Searching crystals of space group R-3m for a target density

Goal: find among 10 crystals of space group R-3m one with a density of 6.62 g/cm³ within 0.20 g/cm³. Candidates are calculated one after another using LDA in CP2K 2026.2. Each candidate's mean atomic mass is known in advance:

```json
[
  {"candidate": "NaYS2", "mean atomic mass (u)": 44.0},
  {"candidate": "SnPb4Se5", "mean atomic mass (u)": 134.2},
  {"candidate": "KYS2", "mean atomic mass (u)": 48.0},
  {"candidate": "Sb2Te2Se", "mean atomic mass (u)": 115.5},
  {"candidate": "RbYS2", "mean atomic mass (u)": 59.6},
  {"candidate": "In2PN", "mean atomic mass (u)": 68.7},
  {"candidate": "NiHgO2", "mean atomic mass (u)": 72.8},
  {"candidate": "Bi2Se3", "mean atomic mass (u)": 131.0},
  {"candidate": "Al3Ni", "mean atomic mass (u)": 34.9},
  {"candidate": "Mg4SiGe", "mean atomic mass (u)": 33.0}
]
```

Known trend for crystals of space group R-3m: mean atomic mass and density mostly rise together. The choice of candidates follows this.

Candidate 1 is KYS2. The calculated density is 3.32 g/cm³. Too low. So the next pick has a higher mean atomic mass. Sb2Te2Se, with 115.5 u, gives 6.51 g/cm³. The target was 6.62 g/cm³. This crystal meets it. No further candidates are needed.